Using Quantum ESPRESSO 7.5 with revPBE, we search for the strain along [110] under uniaxial stress at which Si (diamond) has a mean nearest-neighbour distance of 2.3657 Å, to within 0.0007 Å. Runs can be done at -1.5, -0.75, 0, +0.75 and +1.5 %, but not at any setting in between or beyond.

Our starting point is 0 %, which gives 2.3726 Å. The value we have is too high, and we know that stretching a crystal usually moves its atoms apart. That points us to -0.75 %. This run gives 2.3659 Å. That is close enough to the target of 2.3657 Å, so the search ends after two runs.